For NiSi (Pnma), the aim is a longitudinal speed of sound of 5.56 km/s, within 0.10 km/s, and the share of Ni replaced by Pt needed for it is sought through calculations with PBEsol in the unnamed code. Runs could be performed at 0, 25, 50, 75 and 100 % and at no other settings.

The first run, at 25 %, gives 6.17 km/s. This is too high, and one run does not show which way to go, so a second run is made at 0 %. It gives 7.01 km/s. Drawing a straight line through the last two results puts the target near 43 %, so the next run is at 50 %, the closest setting available. It gives 5.55 km/s. The result falls within the tolerance, which concluded the search.